Search for a target minimum direct gap among crystals that contain tantalum

The aim is to find, among 14 crystals that contain tantalum, one with a minimum direct gap of 0.45 eV to within 0.10 eV. Candidates are calculated one after another using PW91 in VASP.

For each candidate, the mean nearest-neighbour distance is known from earlier calculations and is given here.

```json
[
  {"candidate": "LuTaO4", "structure": "P-4m2", "mean nearest-neighbour distance (Å)": 2.079},
  {"candidate": "TaSbO5", "structure": "Pm", "mean nearest-neighbour distance (Å)": 1.938},
  {"candidate": "Li2TaNbO6", "structure": "R3", "mean nearest-neighbour distance (Å)": 1.949},
  {"candidate": "NaLiTaNbO6", "structure": "R3", "mean nearest-neighbour distance (Å)": 1.985},
  {"candidate": "TaNbO5", "structure": "Pm", "mean nearest-neighbour distance (Å)": 1.946},
  {"candidate": "ScTaPb2O6", "structure": "Fm-3m", "mean nearest-neighbour distance (Å)": 2.187},
  {"candidate": "TaTlPb2O6", "structure": "Fm-3m", "mean nearest-neighbour distance (Å)": 2.207},
  {"candidate": "Li2TaNbSe6", "structure": "R3", "mean nearest-neighbour distance (Å)": 2.517},
  {"candidate": "TaAlO4", "structure": "P-4m2", "mean nearest-neighbour distance (Å)": 1.920},
  {"candidate": "LiTaNbHO6", "structure": "R3", "mean nearest-neighbour distance (Å)": 1.769},
  {"candidate": "TaMnAlCo", "structure": "F-43m", "mean nearest-neighbour distance (Å)": 2.573},
  {"candidate": "ScTaO4", "structure": "P-4m2", "mean nearest-neighbour distance (Å)": 2.025},
  {"candidate": "KLiTaNbO6", "structure": "R3", "mean nearest-neighbour distance (Å)": 2.010},
  {"candidate": "TaPb2BiO6", "structure": "Fm-3m", "mean nearest-neighbour distance (Å)": 2.232}
]
```

Previous results show a trend within crystals that contain tantalum: a larger mean nearest-neighbour distance mostly goes with a smaller minimum direct gap. The search uses this to choose.

The search starts with TaAlO4, whose minimum direct gap is found to be 2.97 eV. This is too high, so a crystal with a larger mean nearest-neighbour distance comes next: Li2TaNbSe6, whose mean nearest-neighbour distance is 2.517 Å. It gives 0.47 eV. That crystal meets the target of 0.45 eV, and the search stops here.